Which of 15 crystals of space group Cmc2_1 has a band gap of 1.81 eV, within 0.10 eV? I calculate the band gap candidate by candidate with mBJ in VASP. The geometries had been relaxed with PBE before I ran these calculations.

I use the known mean atomic mass of each candidate, given in this table:

```
candidate  mean atomic mass (u)
Si2N2O                       20
GePbO2                       78
TaAlO4                       45
SrMgH4                       19
Sc2HfGeO7                    41
Rb2PbO3                      71
ZnGeO2                       43
Ga2InP3                      58
CsAlH4                       27
Bi2SiO5                      66
K3BiS4                       57
K3SbS4                       46
ScTaO4                       48
Mg2ZnO3                      27
GaIn2P3                      65
```

Among crystals of space group Cmc2_1, a higher mean atomic mass has mostly gone with a smaller band gap in earlier results. I let this guide my choice.

I start with Sc2HfGeO7. Its band gap comes out as 2.96 eV. With the result above the target, I go to a higher mean atomic mass and calculate K3BiS4 (57 u). It gives 1.95 eV. The linear estimate points to a mean atomic mass of about 59 u. I take Ga2InP3, whose mean atomic mass of 58 u is nearest among the remaining ones, and get 2.08 eV. For Ga2InP3, the value went the wrong way, contrary to the rule of thumb, so the mean atomic mass does not decide everything. I go on. Since the result exceeds the target, I choose GaIn2P3, with a higher mean atomic mass of 65 u. It yields 1.80 eV. That matches the target of 1.81 eV within the tolerance, and I stop after four runs.